Matching a wanted effective hole mass within crystals that contain phosphorus

I wanted to find, among 9 crystals that contain phosphorus, one with an effective hole mass of 0.273 mₑ give or take 0.020 mₑ. Each candidate was calculated in turn with r2SCAN in VASP 6.6.1.

Here is the band gap for each candidate, taken from earlier calculations:

```
candidate   structure  band gap (eV)
Al3As2P         I-4m2          1.798
B3AsP2           Imm2          1.332
Ag3PO3            R3c          1.333
InPS4             I-4          2.895
Mg2Ge2Sb3P         C2          0.896
In2AsP             Pm          0.518
In2BP3           Imm2          0.524
B4AsP3           Amm2          1.315
Ga3As2P        Cmc2_1          1.286
```

For crystals that contain phosphorus, earlier results show that those with a larger band gap mostly have a larger effective hole mass, so I used that to guide the choice.

I started with InPS4, which gives 0.874 mₑ. This is too high, so a crystal with a smaller band gap is next: Ga3As2P, with 1.286 eV. It gives 0.191 mₑ. Fitting a straight line to the last two results, the target should be at a band gap of roughly 1.479 eV. The closest remaining candidate is Ag3PO3 (1.333 eV), which gives 0.591 mₑ. Since the value is too high, the next choice is B4AsP3, whose band gap is smaller at 1.315 eV. The result is 0.256 mₑ. So this crystal is the answer, after four runs.